Here we have 11 crystals that contain rhenium, and we look for one with a density of states near the Fermi level of 0.197 states/eV per atom, within 0.020 states/eV per atom. The density of states near the Fermi level is calculated for one candidate at a time with PBEsol in CP2K.

Earlier calculations give us the mean nearest-neighbour distance of every candidate, listed here:

```
candidate            mean nearest-neighbour distance (Å)
ReW3 (Immm)                                         2.70
Ga2Re (P6_3/mmc)                                    2.49
Ru9Re (P-6m2)                                       2.64
Na2ReMoO6 (R-3)                                     2.07
ReMo3 (P4/mmm)                                      2.70
Ta2ReMoP4 (Pmm2)                                    2.46
ReB2 (P6_3/mmc)                                     1.95
ScRe5Sn2C2 (I4/mmm)                                 2.25
Cr3Re (P4/mmm)                                      2.51
ReO3 (ReO3 type)                                    1.87
LuAlNiRe (F-43m)                                    2.71
```

We can use a trend seen in earlier results for crystals that contain rhenium. Those with a larger mean nearest-neighbour distance mostly have a higher density of states near the Fermi level, which tells us where to look.

The first candidate is Ga2Re, which gives 0.343 states/eV per atom.

That is too high, so next we try a crystal with a smaller mean nearest-neighbour distance: ScRe5Sn2C2, whose mean nearest-neighbour distance is 2.25 Å. It gives 0.827 states/eV per atom.

ScRe5Sn2C2 moved us away from the target, which the rule of thumb did not predict. This shows that the mean nearest-neighbour distance is only part of the story. We continue the search. To bring the value down, we go to a crystal with a smaller mean nearest-neighbour distance: ReO3, at 1.87 Å. This gives 0.205 states/eV per atom.

We have found our crystal, so the search is finished.